Using PET-OMat-S in UPET, we calculate the bulk modulus of 10 crystals of space group P-3m1 one by one until a value of 65.9 GPa, within 10.0 GPa, turns up.

For each candidate, the mean nearest-neighbour distance from earlier calculations is listed here.

```
candidate   mean nearest-neighbour distance (Å)
Hf3CN2                                     2.27
BaCaLi2As2                                 2.85
Cs4AgRhC4                                  2.27
RuMo5N6                                    2.16
CaMg2As2                                   2.75
ZrHfTaN3                                   2.24
In2CuAu                                    2.70
TaW3N4                                     2.19
BaCa2S3                                    2.95
HfTa5C6                                    2.24
```

Earlier results for crystals of space group P-3m1 point to a trend. A larger mean nearest-neighbour distance mostly comes with a lower bulk modulus, so we pick candidates accordingly.

1. The calculation for BaCa2S3, our first candidate, gives a bulk modulus of 50.4 GPa.
2. The result is below the target, which points to a crystal with a smaller mean nearest-neighbour distance. For BaCaLi2As2, with a mean nearest-neighbour distance of 2.85 Å, the value obtained is 40.3 GPa.
3. This step, to BaCaLi2As2, went against the expected trend and away from the target. So the mean nearest-neighbour distance is only part of the picture, and the search continues. Because the result is too low, CaMg2As2 is calculated next. Its mean nearest-neighbour distance of 2.75 Å is smaller, and it yields 49.1 GPa.
4. Because the result is too low, In2CuAu is calculated next. Its mean nearest-neighbour distance of 2.70 Å is smaller, and it yields 68.2 GPa.

The result is close enough to 65.9 GPa, so we have found the crystal we were after.